Calculations with r2SCAN+rVV10 in VASP 6.6.1, carried out for one candidate at a time, are used to find which of 9 crystals of two elements has a volume per atom of 17.3 Å³ within 0.7 Å³.

Already known for all candidates is the mean atomic mass, shown in the table below.

| candidate | structure | mean atomic mass (u) |
|---|---|---|
| MgS | rock salt | 28.2 |
| KF | rock salt | 29.0 |
| MoSi2 | Pn-3m | 50.7 |
| NaF | rock salt | 21.0 |
| TaN | rock salt | 97.5 |
| LiF | rock salt | 13.0 |
| SnTe | CsCl type | 123.2 |
| CuS | rock salt | 47.8 |
| KBr | rock salt | 59.5 |

In earlier work on crystals of two elements, crystals with a higher mean atomic mass were mostly found to have a larger volume per atom. The search uses this tendency to select candidates.

1. The first candidate is LiF, with a volume per atom of 7.8 Å³.
2. The value lies below the target. The search therefore moves to MoSi2, with a higher mean atomic mass of 50.7 u, and obtains 25.9 Å³.
3. By a linear estimate, the target corresponds to a mean atomic mass of about 32.8 u. KF, whose mean atomic mass of 29.0 u is nearest among the remaining candidates, yields 18.4 Å³.
4. Joining the two latest results by a straight line gives a mean atomic mass of roughly 25.8 u for the target. Among those left, MgS (28.2 u) is nearest, and its result is 17.4 Å³.

This crystal thus meets the target of 17.3 Å³ within the tolerance and ends the search after four runs.